## Searching crystals that contain ruthenium for a target mean nearest-neighbour distance

Using UPET with PET-OMat-S, we go through 13 crystals that contain ruthenium, one at a time, to find a mean nearest-neighbour distance of 2.579 Å within 0.020 Å. The table below gives the known mean atomic mass of each candidate.

```
candidate,structure,mean atomic mass (u)
PdRuSi2,P2_1,66
RuB2,Pmmn,41
AlGaNi2Cu2Ru2,P4mm,68
TiTaCuRu,P4mm,98
Ru5Mo,Cm,100
HfCrRuN3,I4mm,62
Mn3RuSe8,R-3,75
TiNbAl2Ru4,Pmm2,75
Nb4VRuN6,P3m1,51
Sc2Ni3Ru3C2,P-4m2,59
RhRu9,P-6m2,101
LiRu3Si2,P6/mmm,61
ScTaRu2Si2,Pmn2_1,81
```

Earlier results for crystals that contain ruthenium show that those with a higher mean atomic mass mostly have a larger mean nearest-neighbour distance. We use this to guide the choice.

For RuB2, the first candidate, we obtain 1.933 Å.

With the result below the target, the next choice is ScTaRu2Si2, which has a higher mean atomic mass of 81 u. Its result is 2.532 Å.

That is too low, so the next candidate should have a higher mean atomic mass: Ru5Mo, with 100 u. It gives 2.661 Å.

With the result above the target, the next choice is TiTaCuRu, which has a lower mean atomic mass of 98 u. Its result is 2.656 Å.

This search ends without a hit. The guiding rule, together with the four runs made, suggests a mean atomic mass somewhere from 81 u to 98 u, yet every candidate left to try sits outside that range. The nearest value came from ScTaRu2Si2, at 2.532 Å.